## Screening crystals that contain beryllium for a target electronic permittivity

To find a crystal among 9 crystals that contain beryllium whose electronic permittivity equals 2.95 within 0.10, we calculated the electronic permittivity candidate by candidate using LDA in Quantum ESPRESSO. Structural relaxation had been carried out separately with PBEsol before the properties were computed. The candidates and their band gap, taken from earlier calculations, are summarised in the following table.

```
candidate,band gap (eV)
BeF2 (P6_222),7.8
CaBe2N2 (P-3m1),1.8
BeO (zinc blende),6.7
BeO (wurtzite),7.6
BeO (rock salt),8.3
BeO (P4_2/mnm),7.2
MgBe2N2 (P-3m1),4.1
ZnBe2N2 (P-3m1),3.3
Be2CdN2 (P-3m1),1.3
```

For crystals that contain beryllium, a larger band gap has mostly been found alongside a lower electronic permittivity in earlier results, which informed the order in which candidates were examined.

The initial calculation, for ZnBe2N2, gives 6.00.

As the value lies above the target, the search continued with BeF2, which has a larger band gap of 7.8 eV and gives 1.77.

A straight line through the last two results puts the target at a band gap of about 6.5 eV. Of the candidates left, BeO (zinc blende) comes nearest, with 6.7 eV. It gives 3.11.

Going by a linear estimate through the last two results, the target lies at a band gap near 6.8 eV. Among the remaining crystals, BeO (P4_2/mnm) is closest with 7.2 eV, and it gives 3.02.

The crystal thus meets the target of 2.95 within the tolerance and is the one the search was aimed at.